The biaxial strain in the (100) plane that gives AlInP2 (P-4m2) a chosen density

At which biaxial strain in the (100) plane does the density of AlInP2 (P-4m2) reach 3.49 g/cm³? A deviation of 0.01 g/cm³ is allowed. The runs use PET-OMat-S in UPET 0.3.1. The settings at which a calculation may be performed are restricted to 0, +0.8, +1.6 and +2.4 %.

Start at 0 %. The result is 3.61 g/cm³. So far the result was too high. It is known that stretching a crystal usually lowers its density. That pointed to +0.8 % as the next setting. The run gave 3.57 g/cm³.

Draw a straight line through the last two results. It meets the target near +2.40 %. The closest setting is +2.4 %, which gives 3.49 g/cm³. The target is 3.49 g/cm³, and this is within the tolerance. We stop here.